# Finding the biaxial strain in the (001) plane that gives SrTe (rock salt) the density we want

The question was at which biaxial strain in the (001) plane the density of SrTe (rock salt) reaches 4.88 g/cm³, within 0.01 g/cm³. I answered it with PBEsol calculations in SIESTA. The setup allows runs at -0.8, 0, +0.8 and +1.6 %, but not at any other setting.

The first run, at -0.8 %, gave 5.02 g/cm³. With the current value too high, and given that stretching a crystal usually lowers its density, the sensible next step was +0.8 %. It produced 4.88 g/cm³. That was close enough, so the search ended after two runs.